**Change in volume per atom of Al4GaAsP4 (R3m) as a function of pressure**

At which pressure does the change in volume per atom of Al4GaAsP4 (R3m) reach -2.926 %, within 0.400 %? Calculations with LDA in CP2K answer this. The available settings are limited to 2, 4, 6 and 8 GPa.

The search starts at 6 GPa, which gives -5.979 %. Since the value is too low and its trend unknown, the next run goes to 4 GPa and gives -4.182 %. By a straight line through the two latest values, the target lies at about 2.6 GPa. At 2 GPa, the nearest setting, the result is -2.203 %. Between the adjacent settings 2 GPa and 4 GPa, the result passes the target of -2.926 %. Both values miss the tolerance. The best available is 2 GPa, giving -2.203 %. Interpolating linearly, the target would be reached at about 2.7 GPa.

All runs are listed below in the order in which they were carried out.

| pressure (GPa) | change in volume (%) |
|---|---|
| 6 | -5.979 |
| 4 | -4.182 |
| 2 | -2.203 |